Goal: a strain normal to the plane of 0.25 % (within 0.05 %) for B13C2 (R-3m), to be reached by adjusting the biaxial strain in the (10-10) plane. All runs used r2SCAN in VASP 6.6.1. The runs were limited to -1.5, -0.75, +0.75 and +1.5 %. No other settings were possible.

Run 1 was made at +0.75 % and gave -0.26 %.

So far the result was too low. It is known that a crystal that is stretched in a plane usually gets thinner across it. On that basis -0.75 % was chosen next. It gave 0.27 %.

This result was close enough to the target of 0.25 %, within the tolerance, and the search was finished.

By interpolation between the runs, the setting for exactly 0.25 % was about -0.693 %.